# Matching a target defect formation energy within potassium vacancies

Target: a defect formation energy of 2.72 eV, within 0.10 eV. Candidates: 9 potassium vacancies. I calculate them one by one with PBE, in the unnamed plane-wave code. The outward shift of the neighbours of every candidate is already known from earlier calculations. I list them here.

| candidate | crystal structure | defect | mean outward shift of neighbours (Å) |
|---|---|---|---|
| K2GeAs2 | Ibam | K vacancy, cell of 29 atoms | 0.024 |
| K2TaNbO6 | P4/mmm | K vacancy, cell of 39 atoms | 0.019 |
| K5Te3 | I4/m | K vacancy (6-fold site), cell of 31 atoms | −0.124 |
| CsKPdBr4 | Pmmm | K vacancy, cell of 27 atoms | 0.096 |
| KCrO2 | C2/m | K vacancy, cell of 31 atoms | 0.038 |
| K2RuMoO6 | P4/mmm | K vacancy, cell of 29 atoms | −0.001 |
| K4ZnAs2 | R-3m | K vacancy (9-fold site), cell of 27 atoms | −0.069 |
| K2BaSi4 | Ima2 | K vacancy (10-fold site), cell of 27 atoms | −0.063 |
| KBrO3 | R3m | K vacancy, cell of 44 atoms | 0.197 |

Previous results for potassium vacancies link outward shift of the neighbours and defect formation energy. Those with a larger outward shift of the neighbours mostly have a higher defect formation energy, and I choose on that basis. The K vacancy in K2TaNbO6 comes first. It gives 4.05 eV. Too high. Moving to a smaller outward shift of the neighbours, the next choice is the K vacancy in K2BaSi4 (−0.063 Å), which yields 1.10 eV. Linear estimate: the target lies near an outward shift of the neighbours of −0.018 Å. The closest remaining candidate is the K vacancy in K2RuMoO6 (−0.001 Å), which gives 2.79 eV. That is the crystal sought. I needed three runs to find it.